Which biaxial strain in the (001) plane puts the in-plane stress of InP (zinc blende) at 0.699 GPa, within 0.200 GPa? Calculations with PBE in GPAW 26.7.0 settle it. Runs are only available at -2, -1, +1 and +2 %.

I started at +2 % and got 1.618 GPa. The value is too high, and since more stretching needs more tensile stress, the next run uses +1 %. It gives 0.835 GPa. That meets the target of 0.699 GPa within the tolerance, so no further runs are needed.